For AlIn5P6 (Pmm2), we look for the share of P replaced by As at which the estimated Vickers hardness comes to 4.32 GPa, within 0.05 GPa. Each run is a calculation with PBEsol in VASP. Calculations are available only at the following settings: 0, 33.3, 66.7, 83.3 and 100 %.

The first run, at 0 %, gives 5.18 GPa. Since the first run already sat at one end of the range of settings and its value was too high, the remaining candidates all lie on one side of it. Of these, 66.7 % comes next, and it gives 4.58 GPa. From a straight line through the two most recent results, the target lies at about 96 %. So the next run is at 100 %, the nearest available setting. It gives 4.17 GPa. Taking the last two runs and joining them with a straight line, we expect the target at roughly 88 %. The closest available setting, 83.3 %, gives 4.34 GPa. This is within the tolerance of the target, so the search ends here.